## Searching point defects in crystals that contain ruthenium for a target substitution energy

Aim of this experiment: find, among 15 point defects in crystals that contain ruthenium, one with a substitution energy of 1.5 eV (tolerance 0.1 eV). Method: PET-OMat-S in UPET, one candidate after the other.

The following table gives, for each candidate, the change in volume per atom as found in earlier calculations.

| candidate | crystal structure | defect | change in volume (%) |
|---|---|---|---|
| PtRu | P4/mmm | Mo-doped, −1.6% biaxial strain in the (001) plane, cell of 32 atoms | 0.42 |
| Al4NiRu3 | Im-3m | Co-doped, cell of 32 atoms | -0.07 |
| Al3CuRu | I4mm | Sn-doped, cell of 25 atoms | 2.49 |
| Al2CoRu | Heusler | Zn-doped, cell of 32 atoms | 0.39 |
| Hf3Ru2 | P6_3/m | Co-doped, cell of 30 atoms | -1.21 |
| Al2CuRu | P4/mmm | Si-doped, cell of 32 atoms | -0.34 |
| Co2NiRuSi8 | P4/mmm | Cu-doped, cell of 24 atoms | 0.93 |
| TiNbAl2Ru4 | P4/mmm | Zn-doped, cell of 32 atoms | 0.07 |
| TaNbRu6 | P4/mmm | Pd-doped, cell of 32 atoms | 0.18 |
| Hf2Ru2AsP | P-6 | Pb-doped, cell of 36 atoms | 1.89 |
| RuWSi | P-62m | Al-doped, cell of 27 atoms | 0.56 |
| NbRu3 | P4/mmm | Co-doped, −1.6% biaxial strain in the (001) plane, cell of 32 atoms | -0.44 |
| MnRu2Sb | Heusler | Cr-doped, cell of 32 atoms | 0.02 |
| YRu3B2 | P6/mmm | Hf-doped, cell of 36 atoms | -0.54 |
| Co3Ru2Si5 | P4/mmm | Ir-doped, cell of 40 atoms | 1.29 |

Among point defects in crystals that contain ruthenium, a larger change in volume per atom mostly goes with a higher substitution energy, as earlier results show. We use this to choose which candidate to calculate.

1. For Ir-doped Co3Ru2Si5, the first candidate, the substitution energy is 0.3 eV.
2. We are below the target and go to a larger change in volume per atom: the calculation for Sn-doped Al3CuRu, with a change in volume per atom of 2.49 %, yields 1.5 eV.

This value matches the target of 1.5 eV, so the crystal is the one sought, and we stop here.